The aim here is a strain normal to the plane of 1.1 % for MgGe2SnN4 (Cm), accurate to 0.2 %, and the setting to vary is the biaxial strain in the (001) plane. All runs use PBEsol in VASP 6.6.1. The calculations are limited to a fixed set of settings, namely -2.4, -1.2, +1.2 and +2.4 %, and no values in between are available.

At +2.4 %, the starting point, the result is −1.3 %.

The value so far is too low. Since a crystal that is stretched in a plane usually gets thinner across it, the next setting should lie on the side this indicates, and so we take +1.2 %, which gives −0.7 %.

A straight line through the last two runs reaches the target at about −2.4 %. The nearest available setting is −2.4 %, and it gives 1.6 %.

Treating the last two runs as lying on a straight line, the target falls at about −1.6 %. At −1.2 %, the nearest available setting, we find 0.8 %.

Between the neighbouring settings −2.4 % and −1.2 % the result passes the target of 1.1 %, yet neither run falls within the tolerance. The best we have is −1.2 %, which gives 0.8 %. If we interpolate linearly, the target corresponds to about −1.6 %.